We sought the thickness of a film with (010) faces at which the work function of CrMo (Cmmm) reached 4.745 eV to within 0.004 eV, using optB86b-vdW calculations in VASP. Structural relaxation had been done separately, with PBEsol. Only the settings 6.4, 8.5, 10.7 and 12.8 Å were accessible to the calculations.

At 8.5 Å, the first result was 4.759 eV.

As the value was too high and the direction unclear, we made a second run at 12.8 Å. The result was 4.747 eV. It was within the tolerance, so the search stopped there.